The aim is to find the biaxial strain in the (001) plane at which Cu3Au (Cu3Au type) has a Drude plasma energy of 7.324 eV, to within 0.005 eV. Each trial setting is calculated with PBEsol using the unnamed code. Runs are available at 0, +1.2, +2.4 and +3.6 % and at no other settings.

The search opens with a run at 0 %, which gives 7.217 eV. With the starting setting at the edge of what is available and its result below the target, the search can only proceed in one direction. It moves to +2.4 %, where the calculation returns 7.308 eV. The result moved the right way but is still short of the target, so we go on to +3.6 %, which gives 7.324 eV. The result is close enough to the target of 7.324 eV, and no further runs are needed.

The following table gathers the runs described above, kept in the order in which they were done.

```
strain (%),Drude plasma energy (eV)
0,7.217
2.4,7.308
3.6,7.324
```